Which pressure brings Ti3SbO2 (P-3m1) to the target change in volume per atom?

Using HISS in the unnamed plane-wave code, we look for the pressure at which Ti3SbO2 (P-3m1) has a change in volume per atom of -5.7 %, give or take 0.2 %. The settings we can compute are limited to 3, 6, 9 and 12 GPa.

The starting point is 6 GPa, with a result of -3.0 %. We are above the target but do not yet know which way to go, so we also run at 9 GPa. That gives -4.3 %. The linear estimate from the last two runs is about 12.2 GPa. The nearest setting we can use is 12 GPa, and it gives -5.6 %. That is within the tolerance, so the search stops here.

For reference, here are all the runs described above, in the order we made them.

| pressure (GPa) | change in volume (%) |
|---|---|
| 6 | -3.0 |
| 9 | -4.3 |
| 12 | -5.6 |